### Search for the biaxial strain in the (001) plane that gives Co2NiPt3 (C2/m) a target density

The question is at which biaxial strain in the (001) plane the density of Co2NiPt3 (C2/m) reaches 16.541 g/cm³, within 0.008 g/cm³. Calculations with EAM in LAMMPS answer it. No runs can be made at settings other than -1.5, -1, -0.5 and 0 %.

The first setting is 0 %. It yields 16.439 g/cm³. The current value is too low. It is known that stretching a crystal usually lowers its density. The next setting is chosen on that basis. The run uses -0.5 %. It gives 16.485 g/cm³. The last two results define a straight line. It meets the target near -1.11 %. The next run is at -1 %, the nearest available setting, and gives 16.540 g/cm³. This lies within the tolerance. The search ends after three runs.

Every run described above appears in the next table. The order matches the order of the calculations.

```
strain (%)  density (g/cm³)
0                    16.439
-0.5                 16.485
-1                   16.540
```